Among 12 crystals that contain carbon, we seek one whose longitudinal speed of sound is 6.9 km/s, to within 0.1 km/s. Each candidate is calculated in turn with PET-OMAD-S, using UPET 0.3.1. The volume per atom of each candidate is known from earlier calculations and is listed in the following table.

```
candidate          volume per atom (Å³)
TiRuMo2CN (Pmm2)                  11.70
Ti2NbCN2 (Imm2)                    9.93
ZrHfCN (P4/mmm)                   12.01
HfNb3C4 (P-43m)                   14.24
ScTaC2 (R-3m)                     11.44
Ta2Nb3C5 (R-3m)                   11.00
LaNi2B2C (I4/mmm)                 11.44
Zr3HfC3N (R3m)                    12.37
Zr6CN5 (C2/m)                     11.94
CaCN2 (R-3m)                      14.27
HfTiCN (Cm)                       10.75
Ti2Mo2CN3 (R3m)                    9.70
```

Earlier results for crystals that contain carbon show that those with a larger volume per atom mostly have a lower longitudinal speed of sound. This guides the choice of the next candidate.

The first calculation, for LaNi2B2C, yields a longitudinal speed of sound of 5.7 km/s.

Since the value is too low, the next candidate should have a smaller volume per atom. We choose Ti2Mo2CN3 (9.70 Å³), which gives 8.0 km/s.

From a linear estimate based on the last two results, the target should lie at a volume per atom of about 10.53 Å³. The nearest candidate left is HfTiCN (10.75 Å³), which gives 7.0 km/s.

The value is within the tolerance of the target, and this crystal is the one sought.